The aim is to find which of 12 crystals of space group Pm has a mean nearest-neighbour distance of 2.5173 Å, to within 0.0200 Å. The mean nearest-neighbour distance is calculated with PET-OMat-S in UPET, one candidate at a time. The table below gives the known mean atomic mass of each candidate.

\begin{tabular}{lr}
\hline
candidate & mean atomic mass (u) \\
\hline
Na2Li2ScNbN4 & 25.4 \\
Si3Ge5C4 & 41.3 \\
Ga4TeSeS2 & 68.7 \\
Sc3B5AsP7 & 30.0 \\
Sn2CN4 & 43.6 \\
Al4TeSeS2 & 47.3 \\
Si4GeSn2C5 & 40.2 \\
ZrWO5 & 50.7 \\
Cu3Au3Sn2 & 127.4 \\
TiCoNi2Si4 & 42.1 \\
HfTa2W3C6 & 97.0 \\
ZrTa2IrSi4 & 94.7 \\
\hline
\end{tabular}

Earlier results for crystals of space group Pm show that those with a higher mean atomic mass mostly have a larger mean nearest-neighbour distance. This trend, which holds for crystals of space group Pm, guides the choice of candidates.

The first calculation, for Cu3Au3Sn2, yields 2.7087 Å. Since the result exceeds the target, ZrTa2IrSi4 is chosen next for its lower mean atomic mass of 94.7 u. Its value is 2.5174 Å. The search therefore ends here, after two runs, with this crystal as the answer.